# Finding a crystal with a wanted density among crystals that contain scandium

The question here is which of 15 crystals that contain scandium has a density of 5.21 g/cm³, within 0.20 g/cm³. We calculate the density one candidate at a time, with CHGNet 0.3.0 in the chgnet package. For every candidate the mean atomic mass is known in advance, as shown here.

| candidate | structure | mean atomic mass (u) |
|---|---|---|
| Sc2AlIn3N6 | P1 | 45.45 |
| Sc2AlGaN4 | P3m1 | 30.33 |
| Sr2ScVO6 | P4/mmm | 36.71 |
| Sc4AlInN6 | C2/m | 33.81 |
| ScGaO3 | Cm | 32.54 |
| Sc2Cu2SeS3 | C2 | 49.02 |
| ScMn2BiO6 | R3 | 45.98 |
| ScGaIn2N4 | I-4 | 50.04 |
| ScGaBi2O6 | R3 | 62.86 |
| Sc2Hf2InN5 | R-3m | 63.17 |
| ScAl3O6 | Cm | 22.19 |
| LaScFeBiO6 | R3 | 54.47 |
| YSc2Al2N5 | R3m | 30.28 |
| K2NaScF6 | Fm-3m | 26.01 |
| Ce2YScO6 | P3m1 | 51.01 |

For crystals that contain scandium, earlier calculations suggest that mean atomic mass and density tend to rise together. The choice of the next candidate follows this trend. Our first calculation is for ScAl3O6, with a result of 3.49 g/cm³. That is too low, so we move to a crystal with a higher mean atomic mass: Sr2ScVO6, at 36.71 u. It gives 4.76 g/cm³. Drawing a straight line through the two latest results, we expect the target near a mean atomic mass of 41.85 u. The closest remaining candidate is Sc2AlIn3N6 (45.45 u), which gives 5.15 g/cm³. The result lies within the tolerance, which makes this crystal the answer.